We look for the strain along [110] under uniaxial stress that brings the band gap of BaSn3Pb2O9 (P4/mmm) to 0.998 eV, with a tolerance of 0.020 eV. The calculations use PBE as implemented in SIESTA 5.4.2. The geometries were taken from an earlier relaxation carried out with PBEsol. The calculations are limited to a fixed set of settings, namely 0, +1.5, +3 and +4.5 %.

A first calculation at +3 % yields 0.777 eV. The value is below the target. One run alone cannot tell us the direction, so we try 0 % next and obtain 0.994 eV. With the result inside the tolerance around the target of 0.998 eV, the search is complete.